Using SIESTA with PBE, candidates from 12 crystals that contain lutetium are calculated one by one until one has an effective hole mass of 1.1 mₑ within 0.1 mₑ.

Each candidate's band gap, known from earlier calculations, is shown in the table.

```
candidate,structure,band gap (eV)
Lu2Se2S,P-6m2,0.832
LaLuSO2,P3m1,2.603
LuMgAlO4,I4mm,1.236
LuScSi2O7,C2,4.550
LuTa2AlO8,P2,3.609
LuScO3,P3m1,3.482
CsLu2AsC,P4mm,0.758
LuYAl2O6,P4/mmm,2.945
LaLuAl2O6,P4/mmm,3.186
LuYAl2O6,I-42m,3.818
LuScF6,P-3m1,5.797
LuSc2AlO6,R3,4.319
```

Guiding the choice is a trend from earlier results for crystals that contain lutetium: those with a larger band gap mostly have a larger effective hole mass. With CsLu2AsC as the starting point, the result is 0.7 mₑ. Since the result falls short of the target, LuMgAlO4 follows, with a larger band gap of 1.236 eV, and yields 1.2 mₑ. With a result matching 1.1 mₑ, this crystal is the one looked for. It took two runs.